Which of 13 crystals that contain titanium has a density of 7.013 g/cm³, within 0.100 g/cm³? The density is calculated with LDA in VASP 6.6.1, one candidate at a time.

Known beforehand for all candidates is the mean atomic mass, given here:

| candidate | mean atomic mass (u) |
|---|---|
| Hf2TiSiO8 (I-4m2) | 46.7 |
| Ba2TiNbO6 (Fm-3m) | 51.1 |
| TiO2 (I4_1/amd) | 26.6 |
| HfTiO4 (P2_1/c) | 48.4 |
| Ba2HfTiO6 (Pmm2) | 59.7 |
| Hf2TiNbO8 (Cmm2) | 52.1 |
| TiH2 (I4/mmm) | 16.6 |
| BaSrTi2O6 (P4mm) | 41.7 |
| TiVO3 (R3c) | 29.4 |
| HfTiSi2 (Pmc2_1) | 70.6 |
| TiMn2AuO4 (Pmmm) | 52.3 |
| Zr2HfTiO8 (Immm) | 44.7 |
| TiNbFe4 (P6_3mc) | 60.7 |

Previous results on crystals that contain titanium indicate that the density is mostly higher when the mean atomic mass is higher. This trend directs the search. The search starts with HfTiO4, which gives 7.256 g/cm³. The result exceeds the target. Next comes Hf2TiSiO8, whose mean atomic mass is lower at 46.7 u. Result: 6.993 g/cm³. This crystal is the one sought, and the search stops after two runs.